Finding the biaxial strain in the (010) plane that gives AgAuS2 (C2/m) the wanted refractive index at 589 nm

At which biaxial strain in the (010) plane does the refractive index at 589 nm of AgAuS2 (C2/m) reach 2.71, within 0.01? We answered this with calculations using rev-vdW-DF2 in VASP. The available runs are restricted to 0, +0.75, +1.5 and +2.25 %, and intermediate settings were not computed.

At 0 %, the starting point, the result is 2.64. With the first run at an extreme setting giving too low a value, there was only one way to go, and +0.75 % was run next, giving 2.68. By a linear estimate from the last two results the target lies near +1.31 %, so the next run was at +1.5 %, the closest available, giving 2.71. That is close enough to the target, 2.71, and the search stops here after three runs.

A complete list of these runs, in the order in which they were made, is given in the table that follows.

```
strain (%)  refractive index at 589 nm
0                                 2.64
0.75                              2.68
1.5                               2.71
```